**The biaxial strain in the (010) plane required for a chosen effective hole mass in BaSnS2 (P2_1/c)**

For BaSnS2 (P2_1/c), which biaxial strain in the (010) plane brings the effective hole mass to 0.467 mₑ, within 0.006 mₑ? Each trial is an LDA calculation in VASP 6.6.1. The available settings are 0, +1, +2 and +3 %. There are no runs at any other setting.

We start at 0 %. That gives 0.397 mₑ. We started at one end of the settings and landed too low. So the search continues on the only side left, with +1 %, giving 0.423 mₑ. On a straight line through the last two results, the target sits at about +2.7 %. At +3 %, the nearest setting, we get 0.517 mₑ. A straight line through the last two runs reaches the target at about +1.9 %. The nearest available setting is +2 %, which gives 0.471 mₑ. That meets the target of 0.467 mₑ within the tolerance, which ends the search.